Search among films with (010) faces for a set electron affinity

Question: which of 13 films with (010) faces has an electron affinity of 3.175 eV, within 0.040 eV? The electron affinity is calculated for one candidate at a time, with HSE06@PBE in GPAW. Before these calculations, all structures had been relaxed using PBE.

Earlier calculations give the band gap of each candidate:

| candidate | crystal structure | film | band gap (eV) |
|---|---|---|---|
| Na2ZnGeO4(010) | C2/m | 6.1 Å | 4.091 |
| ZnCdHgTe3(010) | Imm2 | 9.2 Å | 1.720 |
| GaAlN2(010) | Cm | 6.3 Å | 3.449 |
| Mg2ZnSi3N6(010) | Cm | 4.6 Å | 2.349 |
| ZrO2(010) | – | 10 Å, O at the surface | 5.021 |
| AlGa5As6(010) | Cm | 18.3 Å | 1.424 |
| K2Au2GeSe4(010) | Fddd | 14.0 Å | 2.219 |
| Zn2CdSe2S(010) | Cm | 6.1 Å | 2.739 |
| Mg3Zn3Se5S(010) | Cm | 18.5 Å | 2.883 |
| AlB2N3(010) | Cm | 4.0 Å | 2.349 |
| Zn3Be3Se2S4(010) | Cm | 11.2 Å | 3.864 |
| Zr2WO6(010) | – | 8 Å, W at the surface | 2.748 |
| GeSnTeS(010) | Cm | 8.4 Å | 1.321 |

Guide for the choice: in earlier results for films with (010) faces, a larger band gap mostly comes with a smaller electron affinity.

Beginning with GeSnTeS(010) gives 3.709 eV.

To bring the value down, Mg3Zn3Se5S(010) is chosen (band gap 2.883 eV, larger). Result: 3.750 eV.

For Mg3Zn3Se5S(010) the value went the wrong way. The band gap alone does not decide the outcome. Since the value is too high, a crystal with a larger band gap is chosen next. This is ZrO2(010), with 5.021 eV, and it gives 3.176 eV.

Close enough to 3.175 eV, so this crystal is the answer. Stopped after three runs.